# Finding the biaxial strain in the (010) plane at which TaNbP2 (C2) reaches a target in-plane stress

This part of the report searches for the biaxial strain in the (010) plane that gives TaNbP2 (C2) an in-plane stress of 3.7 GPa, within 0.4 GPa, based on calculations with PET-OMat-S in UPET 0.3.1. Only the settings -1, -0.5, +0.5 and +1 % were available for the runs.

I started with a run at +0.5 %, which gives 1.7 GPa. It is known that more stretching needs more tensile stress. As the current value was too low, this pointed towards +1 %, and that run returned 3.5 GPa. This meets the target of 3.7 GPa within the tolerance, which brought the search to an end.